## Worked example: the biaxial strain in the (100) plane at which BaHfFe2Si2 (P4mm) reaches a given strain normal to the plane

Here the biaxial strain in the (100) plane is varied until the strain normal to the plane of BaHfFe2Si2 (P4mm) lies within 0.10 % of −0.46 %. Every run uses SevenNet-0 and the program SevenNet 0.13.0. The calculations can be carried out only at the following settings: -1.6, -0.8, +0.8 and +1.6 %.

We begin at −0.8 % and obtain 0.56 %. As the current value is too high and a crystal that is stretched in a plane usually gets thinner across it, the search moves to +0.8 %. This gives −0.50 %. This meets the target of −0.46 % within the tolerance, and the search ends after two runs. To hit −0.46 % exactly, interpolation between the runs points to a setting of about +0.740 %.